Finding the biaxial strain in the (111) plane at which Sn (diamond) attains a chosen density

This section concerns the biaxial strain in the (111) plane needed for the density of Sn (diamond) to reach 5.791 g/cm³, within a tolerance of 0.007 g/cm³. I ran GFN1-xTB calculations in tblite at successive settings. Calculations can be carried out only at the following settings: -1, -0.5, 0, +0.5 and +1 %.

I started the search at 0 %, which gave 5.725 g/cm³. It is known that stretching a crystal usually lowers its density. As my value so far was too low, I moved to -1 %, where the calculation gave 5.792 g/cm³. With this value inside the tolerance, I stopped the search after two runs in total. Between the computed settings, 5.791 g/cm³ would be reached exactly at approximately -0.985 %.